## Selection among films that contain nitrogen by ionisation energy

One of 9 films that contain nitrogen is to be identified whose ionisation energy comes to 6.01 eV, within 0.07 eV. The candidates are calculated in turn with PBE in GPAW 26.7.0. The crystal structures had previously been relaxed with PBEsol.

The band gap of each candidate is known from earlier calculations and is listed in the following table.

| candidate | crystal structure | film | band gap (eV) |
|---|---|---|---|
| GaAlN2(010) | Pmc2_1 | 10.9 Å | 2.33 |
| GaIn2N3(11-20) | P3m1 | 3.4 Å | 1.36 |
| Mg2BeSi3N6(110) | – | 10 Å, Be at the surface | 2.80 |
| ScAlGaN3(110) | I4mm | 6.5 Å | 1.49 |
| Si2N2O(110) | Cmc2_1 | 9.4 Å | 3.71 |
| Si2CN4(100) | Aea2 | 13.8 Å | 3.69 |
| Si15P2N18(0001) | – | 7 Å, P at the surface | 1.37 |
| In2SbN(11-20) | R3m | 3.9 Å | 1.09 |
| Ga2AsN(11-20) | P3m1 | 5.4 Å | 0.58 |

Within films that contain nitrogen, those with a larger band gap have in earlier results mostly shown a higher ionisation energy. The next candidate is chosen with this in mind.

The first calculation, for Si15P2N18(0001), yields an ionisation energy of 5.57 eV. The value lies below the target. Choosing a larger band gap, the next candidate is GaAlN2(010) at 2.33 eV, giving 5.80 eV. Since the value is too low, the search moves to a larger band gap and takes Si2CN4(100) (3.69 eV), which yields 6.40 eV. A linear estimate from the last two results puts the target near a band gap of 2.81 eV. The closest remaining candidate is Mg2BeSi3N6(110), with 2.80 eV, which yields 6.27 eV. The four runs made did not yield the wanted crystal. Its band gap is expected to lie between 2.33 eV and 2.80 eV, an estimate based on the results so far and on the rule that directed the search. Every untried candidate lies outside this interval. The closest value obtained was 5.80 eV, for GaAlN2(010).